### Screening crystals of space group P3m1 for a chosen minimum optical phonon frequency

Among 11 crystals of space group P3m1, I searched for one with a minimum optical phonon frequency within 3.00 cm⁻¹ of 106.00 cm⁻¹, calculating the candidates one at a time with PET-OMat-S in UPET.

Values of the bulk modulus from earlier calculations are available for all candidates. They are listed here.

| candidate | bulk modulus (GPa) |
|---|---|
| CrW2MoN4 | 304.7 |
| Zn6Se5S | 56.6 |
| NiCuSnBi | 83.2 |
| Hg3TeSe2 | 37.4 |
| HfSi5SnC5 | 153.2 |
| InTlSbN | 40.2 |
| CoNiPd | 181.7 |
| AlIn2BAs4 | 60.8 |
| Mn2NiSeS2 | 58.4 |
| Ta2NbMoP4 | 195.0 |
| CoNi3SiGe | 196.0 |

I relied on a trend seen in earlier results for crystals of space group P3m1: where the bulk modulus is higher, the minimum optical phonon frequency is mostly higher as well.

For the first candidate, AlIn2BAs4, the minimum optical phonon frequency is 35.00 cm⁻¹.

Since the result is too low, the next candidate has a higher bulk modulus. I chose CoNi3SiGe (196.0 GPa), which gives 104.28 cm⁻¹.

So this is the crystal that the search was meant to find, reached after two runs.